This section seeks, among 11 crystals of space group Pm-3m that contain oxygen, one whose lattice parameter a is 4.756 Å within 0.040 Å. Each candidate is calculated in turn with SevenNet-l3i5 in SevenNet. The mean atomic mass is already known for every candidate and is listed below.

| candidate | mean atomic mass (u) |
|---|---|
| MgZn3O4 | 35.6 |
| Sc3CuO | 42.9 |
| Ca3ZnO4 | 31.2 |
| Sr3SnO | 79.5 |
| La3InO | 109.5 |
| Sr3MgO | 60.6 |
| La3GaO | 100.5 |
| Mg3SnO | 41.5 |
| ZnCu3O4 | 40.0 |
| Ce3ZrO8 | 53.3 |
| Ca3SnO | 51.0 |

As earlier results for crystals of space group Pm-3m that contain oxygen show, those with a higher mean atomic mass tend to have a larger lattice parameter a, which serves as a guide in choosing candidates.

1. With Sr3SnO as the first candidate, the result is 5.182 Å.
2. Next comes Ce3ZrO8, chosen for its lower mean atomic mass of 53.3 u because the last result was too high, and it yields 5.386 Å.
3. With Ce3ZrO8, the result departs from the target rather than approaching it, so mean atomic mass does not account for everything. The search proceeds. Next comes Ca3ZnO4, chosen for its lower mean atomic mass of 31.2 u because the last result was too high, and it yields 4.729 Å.

This crystal is therefore the one that was sought.